We want the biaxial strain in the (0001) plane at which the minimum direct gap of Ag3AsS3 (R3c) comes to 1.41 eV, give or take 0.02 eV. Calculations with PBE in VASP 6.6.1 should tell us. Keep in mind that the calculations can only be done at -3.6, -2.4, -1.2 and 0 %.

We start at 0 % and get 1.57 eV.
Too high at the very first setting, which was already at the edge of the range. So the search can only continue on one side, and -2.4 % is the next stop. It returns 1.37 eV.
With the target somewhere between -2.4 % and 0 %, we pick -1.2 % from that range. It comes out at 1.47 eV.
This one does not converge on a setting. The target, 1.41 eV, lies between what -2.4 % and -1.2 % give, and both are outside the tolerance. -2.4 % comes closest with 1.37 eV. Linear interpolation suggests about -1.9 % would hit it.